The question here is which pressure gives InP (zinc blende) a density of 4.90 g/cm³, within 0.02 g/cm³, and we settled it with PET-OMAD-S calculations in UPET. Calculations are available only at 0, 2, 4 and 6 GPa, so the answer is limited to these settings.

At 4 GPa, the starting point, the result is 5.03 g/cm³. It is known that pressure raises the density. As the value so far is too high, the search turned to 0 GPa, where the result was 4.76 g/cm³.

A linear estimate from the last two runs points to about 2.1 GPa. We used 2 GPa, as near to this as possible, and found 4.90 g/cm³. The result falls within the tolerance, so no further runs are needed. In total the search took three runs.